**Tuning the band gap of HfTiSn2S8 (C2/m) through the shear strain between [100] and [010]**

Using GLLB-SC in GPAW, we search for the shear strain between [100] and [010] at which the band gap of HfTiSn2S8 (C2/m) equals 0.919 eV to within 0.002 eV. The crystal structures used here had been relaxed beforehand with r2SCAN. Here the choice is limited: a run can be performed at 0, +1.5, +3 and +4.5 %, and at no other setting.

We begin at +3 %, where the calculation yields 0.890 eV.

The value is below the target, but from one run alone we cannot tell in which direction to go. A second run at +1.5 % gives 0.915 eV.

The direction was right and the step too short, so we continue to 0 % and find 0.924 eV.

The search ends without a setting that hits the target. The results for the neighbouring settings 0 % and +1.5 % bracket 0.919 eV, but neither lies within the tolerance. Interpolating linearly between them, the target would be reached at about +0.8 %, while the closest actual result is that of +1.5 %, 0.915 eV.